## TiO2 (I4_1/amd): volume per atom controlled by share of Ti replaced by V

We sought the share of Ti replaced by V at which the volume per atom of TiO2 (I4_1/amd) reaches 11.18 Å³ within 0.04 Å³, using PBEsol calculations in VASP. Calculations are available only at the following settings: 0, 25, 50, 75 and 100 %.

We began at 50 %, which yields 10.95 Å³. This lies below the target. A second run at 25 %, needed to determine the direction of change, yields 11.16 Å³. This lies within the tolerance of the target value, and the search therefore stops here.